**Choosing the strain along [100] under uniaxial stress at which Ge4Se3S (Pm) attains a required minimum direct gap**

We want the strain along [100] under uniaxial stress at which Ge4Se3S (Pm) has a minimum direct gap of 1.07 eV, within 0.01 eV. To find it, runs are made with LDA in GPAW with local orbitals. The calculations use structures that had previously been relaxed with rVV10. Only the settings 0, +1.2, +2.4 and +3.6 % are available for calculation.

We begin at +3.6 %, which gives 1.18 eV.

With the first setting already at the limit of the range and its result too high, every remaining candidate lies on one side. Next in line is +1.2 %, with a result of 1.07 eV.

Since this is close enough to 1.07 eV, the search ends at this point.